The volume per atom of Ti3TaSi4 (Pmmm) depends on the pressure, and PET-MAD-S 1.6 runs in UPET 0.3.1 are used to find where it reaches 14.44 Å³, within 0.02 Å³. The set of permitted settings is limited to 0, 1.5, 3 and 4.5 GPa.

A first calculation at 1.5 GPa gives 14.60 Å³.

The current value is too high. Since pressure lowers the volume per atom, the next run uses 4.5 GPa, which gives 14.30 Å³.

From the last two runs, a linear estimate places the target at about 3.1 GPa. At 3 GPa, the nearest setting available, the result is 14.44 Å³.

With this result inside the tolerance, the workflow finishes after three runs.